### Selecting a crystal by formation energy among crystals that contain lanthanum

Target: a formation energy of -2.384 eV/atom within 0.100 eV/atom. Candidates: 15 crystals that contain lanthanum. Calculations: PBEsol, GPAW, one at a time. Known in advance, the mean atomic mass of every candidate:

```
candidate	mean atomic mass (u)
La2GaIn (P4/mmm)	115.59
LaZn2 (P6/mmm)	89.89
LaFe2BiO6 (P4/mmm)	55.56
LaAuBiSb (Pmm2)	166.66
LaCeCl6 (P-6)	61.47
LaNi3Cu2 (P6/mmm)	73.68
LaTlHg2 (Heusler)	186.12
La2FeO4 (I4/mmm)	56.81
LaTlSe2 (R-3m)	125.31
LaBiO4 (C2/c)	68.65
NaLaSn2O6 (P4/mmm)	49.53
NaLaPt10 (P6/mmm)	176.06
La3TiAl2O9 (P4/mmm)	44.17
LaYCl6 (P-6)	55.06
LaTi2SbO6 (Cm)	45.24
```

In earlier results for crystals that contain lanthanum, the formation energy is mostly higher where the mean atomic mass is higher. This is used to select among the candidates. First candidate: La2FeO4, with a formation energy of -2.712 eV/atom. Since the last result is too low, the next candidate has a higher mean atomic mass: LaNi3Cu2, at 73.68 u, giving -0.243 eV/atom. Estimate (straight line, last two results): mean atomic mass of 59.05 u. Remaining candidate closest to it: LaCeCl6, 61.47 u. Result: -2.396 eV/atom. This crystal is the one sought, and the search ends.